## Search over biaxial strain in the (010) plane for a chosen density of ZrTi2Zn2Sn2 (Fmmm)

The task is to find the biaxial strain in the (010) plane at which ZrTi2Zn2Sn2 (Fmmm) has a density of 7.349 g/cm³, to within 0.020 g/cm³. I use PET-OMAD-S in UPET for the runs. In this workflow I am limited to the settings -3, -2, -1 and 0 %.

I start at -1 %, which gives 7.463 g/cm³. At this point the result was too high. It is known that stretching a crystal usually lowers its density, so the next run used 0 % and gave 7.347 g/cm³. This result is close enough to the target of 7.349 g/cm³, and I end the search after two runs.